This study seeks the biaxial strain in the (0001) plane that brings the strain normal to the plane of Cd2AsCl (P3m1) to 1.4 %, within 0.2 %, by means of PBE calculations with GPAW. Runs could be performed exclusively at -2.4, -1.2, +1.2 and +2.4 %, and no intermediate settings were considered.

The search starts at -2.4 % and returns 2.5 %. The current value is too high. As a crystal that is stretched in a plane usually gets thinner across it, the appropriate next setting is +1.2 %, for which the calculation returned -1.2 %. From a linear estimate through the last two points, the target is expected near -1.3 %. We therefore run at -1.2 %, the closest available setting, and obtain 1.3 %. The result agrees with the target of 1.4 % within the tolerance, which concludes the search.